Our goal: tune the share of F replaced by Cl until the density of BaF2 (fluorite) comes to 3.93 g/cm³, to within 0.05 g/cm³. Each run is an LDA calculation done in Quantum ESPRESSO 7.5. The settings we can run are 0, 25, 62.5, 75 and 100 %, and those are the only ones available to us.

We begin at 25 %, which gives 4.56 g/cm³. The value is above the target, and one point doesn't show us the direction. A second run at 75 % gives 3.95 g/cm³. That is within the tolerance, and the search stops after two runs.